This entry determines, by r2SCAN calculations in GPAW, the biaxial strain in the (001) plane at which CsSnBrCl2 (P4/mmm) attains a volume per atom of 36.8 Å³ within 0.1 Å³. I can only run calculations at the following settings: 0, +1, +2 and +3 %.

I start at 0 % and obtain 36.3 Å³. With the value too low at this point, I use the fact that stretching a crystal usually gives it more volume. Accordingly I run +2 % next, which gives 37.5 Å³.

From the last two runs, a straight line points to about +0.8 %. At +1 %, the nearest available setting, the result is 36.9 Å³. This meets the target of 36.8 Å³ within the tolerance, so no further run is needed.